The aim was to find the biaxial strain in the (010) plane for which La2AlSi (Amm2) has a density of 5.121 g/cm³, to a tolerance of 0.010 g/cm³. Calculations were carried out with r2SCAN in VASP. Runs are available at -4.5, -3, -1.5 and 0 % and at no other settings.

The first calculation, at 0 %, gave 5.033 g/cm³.
The current result was too low, and given that stretching a crystal usually lowers its density, the appropriate next setting was -3 %. This run returned 5.223 g/cm³.
A linear estimate based on the last two runs places the target near -1.4 %. We therefore calculated at -1.5 %, the closest available setting, and obtained 5.127 g/cm³.
The result is within the tolerance, and no further runs were needed. In total the search took three runs.